Which of 11 crystals that contain nickel has a formation energy of -0.581 eV/atom, within 0.030 eV/atom? We calculate the formation energy with LDA in SIESTA 5.4.2, one candidate at a time.

Earlier calculations give the mean nearest-neighbour distance of each candidate:

| candidate | structure | mean nearest-neighbour distance (Å) |
|---|---|---|
| NiRu | R-3m | 2.5352 |
| AlNiCu | P3m1 | 2.4295 |
| NiW | R-3m | 2.6171 |
| Ta3Al4Ni2 | C222 | 2.5227 |
| Ni3Ag3Sn2 | Pm | 2.5791 |
| Ni2SiGe | Pmn2_1 | 2.2841 |
| NiPtGe2 | P2_1/m | 2.3808 |
| ZrTi2NiSi4 | Pmm2 | 2.4668 |
| Ni3PdGe4 | Pm | 2.3492 |
| Y2Ni3S2 | R-3m | 2.3393 |
| Al4NiRhMo2 | R-3m | 2.5483 |

For crystals that contain nickel, earlier results link a larger mean nearest-neighbour distance to a higher formation energy in most cases. The search uses this to pick candidates. For Y2Ni3S2, the first candidate, the calculation gives -0.994 eV/atom. Since the value is too low, we choose Ni3Ag3Sn2, whose mean nearest-neighbour distance is larger at 2.5791 Å. Its result is 0.040 eV/atom. By a straight line through the last two results, the target lies near a mean nearest-neighbour distance of 2.4351 Å. Closest among those left is AlNiCu with 2.4295 Å, and it gives -0.150 eV/atom. The result exceeds the target. We move to a smaller mean nearest-neighbour distance and pick Ni3PdGe4 (2.3492 Å), which gives -0.346 eV/atom. No candidate is left to try in the range that matters. The rule guiding the search, together with the results so far, puts the mean nearest-neighbour distance of the wanted crystal between 2.3393 Å and 2.3492 Å. The closest value so far is -0.346 eV/atom, for Ni3PdGe4. The search ends here.